# Finding the strain along [110] under uniaxial stress at which Ba2HfTiO6 (P4/mmm) reaches a target minimum direct gap

The task is set for Ba2HfTiO6 (P4/mmm). At which strain along [110] under uniaxial stress does its minimum direct gap come to 1.88 eV, within 0.01 eV? Calculations with PBEsol in VASP are used to answer this. The runs are limited to -2.4, -1.6, -0.8 and 0 %.

At 0 %, a first value of 1.96 eV is obtained. Too high a value was returned by the first run. That run had been made at an extreme setting. For this reason the remaining candidates all lie on one side, and −0.8 % is taken next. The result is 1.94 eV.

The direction was right, but the step was too short. The next run is made at −1.6 %. The result is 1.91 eV. The last two runs are joined by a straight line. It meets the target at about −2.40 %. At −2.4 %, the nearest setting, 1.88 eV is found. With this, the tolerance is met after four runs. No further runs are made.